**On the biaxial strain in the (100) plane at which Na2Si2Se5 (Cmcm) attains a set minimum direct gap**

The search concerns Na2Si2Se5 (Cmcm): which biaxial strain in the (100) plane gives a minimum direct gap of 2.405 eV, within 0.008 eV? It is carried out with PBEsol in GPAW. Only the settings -2.25, -1.5, -0.75 and 0 % can be used for runs.

A first run at 0 % gives 2.496 eV. An extreme setting was used first and produced a result above the target. Only one side of the range is left to search. -0.75 % gave 2.458 eV.

The last two runs, joined by a straight line, point to about -1.80 %. At -1.5 %, the nearest available, 2.409 eV is obtained. This is within the tolerance of the target, and the search ends.